## Ionisation energy across films that contain hafnium: locating a target value

The candidates are 10 films that contain hafnium, and the target is an ionisation energy of 5.147 eV, within 0.200 eV. Calculations with PBE0@PBE in GPAW 26.7.0 treat them one at a time. Before these calculations, the geometries were relaxed with PBE.

Earlier calculations give the band gap of each candidate, listed in the table below.

```
candidate,crystal structure,film,band gap (eV)
HfGeO4(001),I4_1/a,5.3 Å,5.85
HfO2(010),P2_1/c,7.8 Å,4.13
HfGeTe4(110),Cmc2_1,7.7 Å,1.63
HfSiO4(110),F-43m,8.7 Å,3.23
Li2HfN2(10-11),P-3m1,5.0 Å,2.89
ZrHfO4(010),Pc,15.9 Å,6.41
HfSnS4(110),I4_1/a,8.8 Å,2.41
HfAlN2F(11-20),P-6m2,8.3 Å,2.34
MgHf2O5(001),Cmcm,15.7 Å,5.93
HfSnO4(110),I4_1/amd,9.6 Å,4.28
```

Within films that contain hafnium, those with a larger band gap have mostly shown a higher ionisation energy in earlier results, and the selection follows this rule. The first candidate is HfGeO4(001), with an ionisation energy of 9.090 eV. The next candidate, HfAlN2F(11-20), has a smaller band gap of 2.34 eV, chosen because the last result was too high. Its result is 5.064 eV. With this result the crystal sought is found, and no further candidates are examined.